Here it is shown how one of 13 crystals that contain oxygen can be found with a transverse speed of sound within 0.1 km/s of 1.8 km/s. Each calculation is made with PBE+D3(BJ) in the unnamed plane-wave code and covers a single candidate.

From earlier calculations, the volume per atom is already available for every candidate. These values are shown below.

| candidate | structure | volume per atom (Å³) |
|---|---|---|
| Ba2ScNbO6 | Fm-3m | 14.0 |
| Mg2SiSnO6 | R3 | 10.1 |
| ZnO | P4_2/mnm | 12.6 |
| CuBiO2 | P4mm | 14.2 |
| ZnO | zinc blende | 12.0 |
| ZnO | wurtzite | 12.1 |
| ZnSnO2 | Pm | 16.5 |
| CdBiBrO2 | P2_1/m | 20.2 |
| MgSnO2 | Pm | 17.0 |
| YBiS2O | P4/nmm | 21.1 |
| SnSb2O6 | R3 | 15.0 |
| Ba2NbAlO6 | Fm-3m | 12.7 |
| Cd2Bi2BrClO4 | Pm | 19.7 |

Among crystals that contain oxygen, a larger volume per atom has mostly been found together with a lower transverse speed of sound in earlier results. The search is guided by this rule.

A value of 2.5 km/s is obtained for ZnO (P4_2/mnm), the first candidate.

A larger volume per atom should bring the value down, so SnSb2O6 is chosen, with 15.0 Å³. Its result is 1.8 km/s.

This result lies within the tolerance, and the search among the crystals is stopped here after two runs.